The aim is to locate the biaxial strain in the (001) plane for which ZrHfO4 (Pmmn) has a density of 8.29 g/cm³, accurate to 0.03 g/cm³, and VASP calculations at the PBEsol level serve this purpose. It should be kept in mind that the available settings are limited to -2, -1, 0, +1 and +2 %.

The search begins at 0 %, where the result is 8.44 g/cm³. The result so far was too high, and since stretching a crystal usually lowers its density, the next run used +2 %, which gave 8.17 g/cm³. The last two results, joined by a straight line, point to a setting of about +1.1 %. The nearest one, +1 %, gives 8.31 g/cm³. This value is within the tolerance of the target, so no further runs were needed, and the search was complete after three runs.